Density of RbCl (rock salt) as a function of share of Cl replaced by Br

Calculations with PBEsol in VASP are used to find the share of Cl replaced by Br at which the density of RbCl (rock salt) comes to 3.41 g/cm³, allowing a deviation of 0.03 g/cm³. It should be understood that results can be obtained solely at 0, 25, 50, 75 and 100 %.

A first calculation at 0 % yields 2.87 g/cm³. The search began at a setting at the edge of the range, where the value proved too low. This leaves settings on a single side, of which 50 % comes next. Its result is 3.15 g/cm³. Drawing a straight line through the two most recent results, one expects the target at roughly 96 %. At 100 %, the nearest setting to this, the value is 3.42 g/cm³. The target is reached at 100 %, with 3.42 g/cm³. A total of three runs was needed.

The table below records each run in the sequence in which it was performed.

```
share replaced (%)	density (g/cm³)
0	2.87
50	3.15
100	3.42
```